Which of 12 crystals of space group P2_1/m has a mean nearest-neighbour distance of 2.3582 Å, within 0.0300 Å? The mean nearest-neighbour distance is calculated with SevenNet-0+D3(BJ) in SevenNet 0.13.0, one candidate at a time. The mean atomic mass of each candidate, known beforehand, is listed below.

```
candidate  mean atomic mass (u)
BaTeO3                       63
HfTiBr2N2                    69
Cu2BiSbS4                    73
Sn2SeS3                      69
HfSeS                        97
K4SiSnO6                     33
Sr2ZnBiP                     96
NaAsH4O5                     17
HfSnO4                       60
HfS3                         69
SbAsO4                       43
Cu2BiSbO4                    65
```

Guide for the choice: in earlier results for crystals of space group P2_1/m, the mean nearest-neighbour distance was mostly larger where the mean atomic mass was higher.

We start with K4SiSnO6 and obtain 2.0917 Å. Since that is too low, HfSnO4, with a higher mean atomic mass of 60 u, is next. Result: 2.0498 Å. HfSnO4 breaks the rule of thumb: its result lies further from the target, so more than the mean atomic mass plays a part. Since that is too low, Cu2BiSbS4, with a higher mean atomic mass of 73 u, is next. Result: 2.3399 Å. This crystal is the one sought, and the search ends here.